Target: a volume per atom of 17.9 Å³, within 0.6 Å³. Candidates: 10 crystals of space group Cm. Method: PET-OMAD-S in UPET, one candidate at a time.

Each candidate's mean atomic mass is already known. It is listed below.

| candidate | mean atomic mass (u) |
|---|---|
| Na2HgSnSe3S | 79.28 |
| GaIn3P4 | 67.26 |
| Al3GaIn2N6 | 38.70 |
| Ga5InAs3P3 | 65.09 |
| MgVSbO6 | 32.56 |
| In4Sb2AsP | 101.09 |
| InB2N3 | 29.74 |
| Ga4Sb3P | 84.39 |
| Si7Ge3 | 41.45 |
| MgCdSeS | 61.94 |

Earlier results for crystals of space group Cm show that those with a higher mean atomic mass mostly have a larger volume per atom. This guides the choice.

We start with InB2N3. It gives 10.6 Å³. Too low. We pick a candidate with a higher mean atomic mass, MgCdSeS (61.94 u). The result is 25.3 Å³. A straight line through the last two results points to a mean atomic mass of about 45.73 u. So Si7Ge3, with 41.45 u, is next. This gives 20.7 Å³. This is too high. So a crystal with a lower mean atomic mass is next: MgVSbO6, with 32.56 u. It gives 11.7 Å³. The last two results give a linear estimate: a mean atomic mass of about 38.68 u. Of the candidates left, Al3GaIn2N6 is closest, at 38.70 u. It gives 12.1 Å³. The search ends without a match. Based on the results so far and the search rule, the wanted crystal should have a mean atomic mass between 38.70 u and 41.45 u. No untried candidate has a mean atomic mass in that range. The closest result was for Si7Ge3, with 20.7 Å³.